This section searches 13 crystals of space group P1 for a band gap of 4.04 eV, within 0.20 eV. Each candidate is calculated in turn with PBE0@PBE in GPAW 26.7.0. The structures used here come from an earlier relaxation with PBE. The mean atomic mass is known for all candidates. The table lists it.

| candidate | mean atomic mass (u) |
|---|---|
| Na2Li2B2O5 | 14.68 |
| Al7Sb3As3P | 57.85 |
| Mg2WMoH4O10 | 27.36 |
| Zr3HfSe8 | 90.33 |
| Si3GeN4O2 | 24.49 |
| SiGe3N4O2 | 33.40 |
| CdSiGeSnO7 | 40.35 |
| Al3In5O12 | 42.35 |
| CsSrI3 | 120.25 |
| NaLi7B4O10 | 12.49 |
| Y2TaNbO8 | 48.30 |
| Zr3HfO8 | 48.35 |
| Zr3HfS8 | 59.05 |

For crystals of space group P1, earlier results link mean atomic mass and band gap. A higher value of one mostly comes with a lower value of the other. The choice of candidates follows this.

The first run is for Na2Li2B2O5. It gives 6.54 eV. The value is above the target. The next candidate should have a higher mean atomic mass. Al7Sb3As3P has 57.85 u, and it gives 2.51 eV. A straight line through the last two results puts the target at a mean atomic mass of about 41.46 u. Among the remaining candidates, Al3In5O12 comes nearest, at 42.35 u. It gives 3.91 eV. The result matches the target of 4.04 eV within the tolerance. The search ends with this crystal.